The question is which of 11 crystals that contain gallium has a maximum zone-centre phonon frequency without LO shift of 147 cm⁻¹, within 20 cm⁻¹. The maximum zone-centre phonon frequency without LO shift is calculated with SevenNet-0 in SevenNet 0.13.0, one candidate at a time. The table below gives the known mean atomic mass of every candidate.

```
candidate	structure	mean atomic mass (u)
MgScGaO4	R3m	29.0
ZrTa2Ga9	C2/m	90.1
GaAg2Pt	F-43m	120.1
GaInCdO4	R3m	51.6
AlGaCu2O4	Pc	36.0
YGaIn2O6	R3	48.4
Nb6GaPt	Pm-3	102.8
Ga2In2SbP3	Pm	73.0
Ga2InSb3	Imm2	103.3
Ga4N3F3	C2	37.8
GaIn2BAs4	Pm	76.2
```

Earlier results for crystals that contain gallium show that those with a higher mean atomic mass mostly have a lower maximum zone-centre phonon frequency without LO shift, and this trend guided the choice.

A calculation for Nb6GaPt, the first candidate, yields 185 cm⁻¹. As the value is above the target, Ga2InSb3 is chosen next for its higher mean atomic mass of 103.3 u, and it gives 176 cm⁻¹. Too high a value calls for a higher mean atomic mass, so GaAg2Pt, with 120.1 u, follows and gives 147 cm⁻¹. Its result meets the target of 147 cm⁻¹ within the tolerance, which identifies it as the crystal sought.